# Crystals that contain aluminium: screening by volume per atom

11 crystals that contain aluminium. Looking for a volume per atom of 26.09 Å³ (within 0.60 Å³). One calculation per candidate, PBEsol in VASP.

Table of candidates with their known mean atomic mass:

```
candidate      structure  mean atomic mass (u)
TaAlCoPt            P4mm                   115
Al3Tl3SbAs2P3       P31m                    88
YAlGa2N4              Pm                    39
AlGa2In2Sb5          R3m                   100
LiAlO2            P4/mmm                    16
AlCd           CsCl type                    70
Al2GaIn3As3N3         Cm                    61
Al4CuPt2Ir          Cmmm                    94
BaAlAg2             R-3m                    95
YSc3Al2O9           P3m1                    28
AlGaIn4N6             Pc                    53
```

We pick using a trend seen before in crystals that contain aluminium. Those with a higher mean atomic mass mostly have a larger volume per atom. The trend is not assumed beyond crystals that contain aluminium.

Run 1 is AlGa2In2Sb5. Its volume per atom comes out at 31.17 Å³. Too high. Next comes AlCd, whose mean atomic mass is lower at 70 u. Its result is 19.82 Å³. Linear estimate: mean atomic mass near 87 u. Nearest remaining candidate is Al3Tl3SbAs2P3, at 88 u. Got 25.90 Å³. The crystal we looked for is found. The search ends.